We want the density of states near the Fermi level of VRuSi (half-Heusler) to come to 1.247 states/eV per atom, within 0.020 states/eV per atom, by changing the thickness of a film with (110) faces. Calculations with PBEsol in VASP show when it does. Keep in mind that runs can be done at 4, 6, 8 and 10 Å and nowhere in between.

A first run at 4 Å gives 1.444 states/eV per atom. The first result, taken at an end of the range, was too high. That leaves settings on one side only, so we go on with 6 Å, which yields 1.323 states/eV per atom.

We need to go further in the same direction. At 10 Å, the result is 1.110 states/eV per atom. The target lies between the results at 6 Å and 10 Å, so we try 8 Å, which lies between them. It gives 1.240 states/eV per atom. That is close enough to the target of 1.247 states/eV per atom, and we are done after four runs.